This search determines the share of Zr replaced by Zn that brings the mean nearest-neighbour distance of Zr (hcp) to 2.97 Å, within 0.02 Å. Calculations use MACE-MPA-0 and are performed in MACE 0.3.16. Runs are available only at the following settings: 0, 25, 50 and 75 %.

The initial calculation at 0 % yields 3.20 Å.

The first run used a setting at one end of the available range and gave a value above the target. Only settings on one side remain. The next run uses 25 % and gives 2.97 Å.

This meets the target within the tolerance, which concludes the search.